### Finding the biaxial strain in the (0001) plane that gives Mo4Se7S (P3m1) a chosen effective hole mass

Calculations with LDA, run in PySCF 2.15.1, can tell us at which biaxial strain in the (0001) plane the effective hole mass of Mo4Se7S (P3m1) comes to 1.10 mₑ, within a tolerance of 0.01 mₑ. Before these calculations, each structure was relaxed with another method, PBE+D3(BJ). Only the following settings can be computed: -1.5, -1, -0.5 and 0 %.

The first run, at 0 %, gives 1.01 mₑ. The first run already used a setting at one end of the available range, and its result came out too low. That leaves only settings on one side to try, so the next run uses -1 %. It gives 1.13 mₑ. With the target caught between -1 % and 0 %, a run at -0.5 % comes next. The result is 1.06 mₑ. No available setting hits the target. The neighbouring settings -1 % and -0.5 % bracket 1.10 mₑ, yet both results miss it by more than the tolerance allows. The nearest is -1 %, which gives 1.13 mₑ, and a linear estimate between them places the target at roughly -0.79 %.